The search runs over 14 crystals that contain magnesium. The target band gap is 4.68 eV, within 0.20 eV. One candidate at a time gets an HSE06@PBE calculation in GPAW. The structures were relaxed beforehand. That was done with PBEsol.

One thing is known in advance: the mean atomic mass. This table gives it for each candidate.

```
candidate,structure,mean atomic mass (u)
CaMgCdSb2,P3m1,84.1
MgZnCdS3,C222_1,49.7
MgCdGe2O6,R3,37.8
MgZn5O6,R3,37.3
Mg3HgF8,Pmmm,35.5
K2MgZnF6,Fm-3m,28.2
MgPbTeSe,R3m,109.5
Mg4HfSi2SnN8,P1,35.2
Mg3ZnSe4,P-43m,56.8
Mg2ZnCdW4O16,C2,50.7
MgZr2O5,Cmcm,35.8
MgZnCdHgS4,P3,66.4
Mg2ZnO3,Immm,27.0
MgZnSe2,R-3m,61.9
```

For crystals that contain magnesium, a higher mean atomic mass mostly goes with a smaller band gap. That is what earlier results show. So it guides which candidate we pick.

We calculate CaMgCdSb2 first and get 1.17 eV. We fell short. So we pick MgZnCdS3, which has a lower mean atomic mass of 49.7 u. The result is 3.15 eV. That is too low. So we want a crystal whose mean atomic mass is lower. We take Mg4HfSi2SnN8, with a mean atomic mass of 35.2 u. It gives 3.93 eV. Too low. We move to Mg2ZnO3, whose mean atomic mass is lower at 27.0 u. That gives 4.77 eV. This is close enough to 4.68 eV. So this crystal is the one we wanted.